# Search for a wanted mean nearest-neighbour distance among crystals that contain zinc

This memo describes a search among 11 crystals that contain zinc for a crystal whose mean nearest-neighbour distance is 2.7661 Å, within 0.0300 Å. Each candidate is calculated in turn with PBEsol in GPAW 26.7.0. The following table gives the mean atomic mass of every candidate. These values are known beforehand.

```json
[
  {"candidate": "Zr6ZnPt (Pm-3)", "mean atomic mass (u)": 101},
  {"candidate": "MgZn2Te3 (P3m1)", "mean atomic mass (u)": 90},
  {"candidate": "ZnGeN2 (Pmn2_1)", "mean atomic mass (u)": 42},
  {"candidate": "MgZnTl2H6 (Fm-3m)", "mean atomic mass (u)": 50},
  {"candidate": "ZnHgSiSe2S2 (C2)", "mean atomic mass (u)": 74},
  {"candidate": "MgZnSn2O4 (P4/mmm)", "mean atomic mass (u)": 49},
  {"candidate": "ZnIn2SiO6 (P-6m2)", "mean atomic mass (u)": 42},
  {"candidate": "Li3Zn2Bi2 (C2/m)", "mean atomic mass (u)": 81},
  {"candidate": "ZnCdTeSe (Pmm2)", "mean atomic mass (u)": 96},
  {"candidate": "Mg4ZnHgO6 (P-3m1)", "mean atomic mass (u)": 38},
  {"candidate": "MgZn2 (P6_3/mmc)", "mean atomic mass (u)": 52}
]
```

The selection is guided by a trend seen in earlier results for crystals that contain zinc: a higher mean atomic mass mostly comes with a larger mean nearest-neighbour distance.

First, ZnGeN2 is calculated, giving 1.8727 Å. That is too low. A candidate with a higher mean atomic mass is needed, so ZnCdTeSe (96 u) comes next and gives 2.5589 Å. The result is below the target. We therefore move to a crystal with a higher mean atomic mass, namely Zr6ZnPt (101 u), which gives 2.7602 Å. This is the crystal the search was looking for.